A volume per atom of 15.32 Å³ is wanted, within 0.30 Å³. The candidates are 8 crystals of the CsCl type that contain silver. Each is calculated in turn, with vdW-DF-C09 in SIESTA 5.4.2. The candidates are listed below, with their known mean atomic mass.

```
candidate  mean atomic mass (u)
LiAg                         57
InAg                        111
CdAg                        110
AgPb                        158
MgAg                         66
AgSn                        113
LaAg                        123
ScAg                         76
```

Earlier results for crystals of the CsCl type that contain silver show that those with a higher mean atomic mass mostly have a larger volume per atom. This is used to guide the choice.

A first calculation is made for LaAg. It gives 25.72 Å³.

This is too high. So a crystal with a lower mean atomic mass is taken next: LiAg, with 57 u. It gives 14.96 Å³.

A straight line through the last two results puts the target at a mean atomic mass of about 59 u. Of the crystals left, MgAg comes nearest, with 66 u. It gives 17.77 Å³.

Among the untried candidates, none has a mean atomic mass between 57 u and 66 u. This interval is where the wanted crystal is expected, given the results so far and the search rule. The search is therefore ended without a hit. The closest value was 14.96 Å³, for LiAg.